### Tuning the mean nearest-neighbour distance of Ag2Te (P2_1/c) through the thickness of a film with (001) faces

We look for the thickness of a film with (001) faces that brings the mean nearest-neighbour distance of Ag2Te (P2_1/c) to 2.8257 Å (tolerance 0.0040 Å), calculating with PET-OMat-S in UPET 0.3.1. Only a fixed set of settings can be run here: 3.9, 7.7, 11.6 and 15.5 Å.

At 3.9 Å, the result is 2.7471 Å. Too low on the first run, at the edge of the range. Only one direction is left to search. With 7.7 Å, the result is 2.7547 Å.

The last step helped but fell short, so we go on to 15.5 Å, which gives 2.8238 Å. Close enough to the target of 2.8257 Å. The search ends after three runs.